### Selecting a crystal from crystals that contain arsenic by its minimum direct gap

The question in this part is which of 10 crystals that contain arsenic has a minimum direct gap of 1.720 eV, within 0.080 eV, where the minimum direct gap is calculated for one candidate at a time with G0W0@PBE in VASP. For the structures, I used geometries that had been relaxed earlier with r2SCAN.

The following table gives the mean atomic mass of each candidate, which was known before the search.

| candidate | structure | mean atomic mass (u) |
|---|---|---|
| Ga2AsP | R3m | 61 |
| GaAs | wurtzite | 72 |
| Ga4InAs5 | I-4 | 77 |
| AsF3 | Fm-3m | 33 |
| Ga3As2P | Cc | 65 |
| Ga2AsP | Cm | 61 |
| GaIn3As2P2 | Pmm2 | 78 |
| AlAs | zinc blende | 51 |
| CaBe2As2 | P-3m1 | 42 |
| CoAsS | P2_13 | 55 |

For crystals that contain arsenic, earlier results indicate that a higher mean atomic mass usually goes together with a smaller minimum direct gap. This helped in deciding which candidate to try. I started with AsF3, and its minimum direct gap comes out as 3.530 eV. Since the result is too high, I chose a crystal with a higher mean atomic mass next, namely Ga3As2P (65 u), and it gives 1.714 eV. This meets the target of 1.720 eV within the tolerance, so the search ends with this crystal after two runs.